Calculations with SevenNet-l3i5 in SevenNet are carried out at several settings of share of S replaced by Se in order to determine where the density of PtS (rock salt) reaches 12.042 g/cm³, within 0.040 g/cm³. The set of admissible settings is restricted to 0, 25, 50, 75 and 100 %.

An initial calculation at 100 % yields 12.190 g/cm³. At the extreme setting used first, the computed value is too high. The remaining settings lie on a single side, and 50 % is taken next. It gives 11.815 g/cm³. A linear estimate based on the last two results places the target near 80 %. The run is made at the closest available setting, 75 %, and yields 12.017 g/cm³. The deviation from 12.042 g/cm³ is within the tolerance. The search is therefore complete after three runs.